Which of 10 crystals that contain hafnium has a band gap of 2.89 eV, within 0.10 eV? We calculate the band gap for one candidate at a time, with optB88-vdW in SIESTA. Before these calculations, the structures had been relaxed with r2SCAN+D3(BJ).

The mean atomic mass of every candidate is already known. The table lists it.

```json
[
  {"candidate": "HfWSe3S", "structure": "P3m1", "mean atomic mass (u)": 105},
  {"candidate": "ZrHfMo4O16", "structure": "C2/m", "mean atomic mass (u)": 41},
  {"candidate": "HfTeSe", "structure": "P2_1/m", "mean atomic mass (u)": 128},
  {"candidate": "HfMo2O8", "structure": "C2/m", "mean atomic mass (u)": 45},
  {"candidate": "HfPtTe4", "structure": "P2/m", "mean atomic mass (u)": 147},
  {"candidate": "ZrHfTeSe3", "structure": "P3m1", "mean atomic mass (u)": 106},
  {"candidate": "HfSnSe2S2", "structure": "P3m1", "mean atomic mass (u)": 87},
  {"candidate": "Hf3Te2", "structure": "I4/mmm", "mean atomic mass (u)": 158},
  {"candidate": "HfSeS", "structure": "P2_1/m", "mean atomic mass (u)": 97},
  {"candidate": "HfSeS", "structure": "C2/m", "mean atomic mass (u)": 97}
]
```

A rule of thumb guides the next pick. In earlier results for crystals that contain hafnium, those with a higher mean atomic mass mostly have a smaller band gap. HfTeSe comes first. It gives 0.00 eV. The result is below the target. We turn to a crystal with a lower mean atomic mass: ZrHfMo4O16, at 41 u. Its result is 2.91 eV. That matches the target of 2.89 eV. The search ends here, after two runs.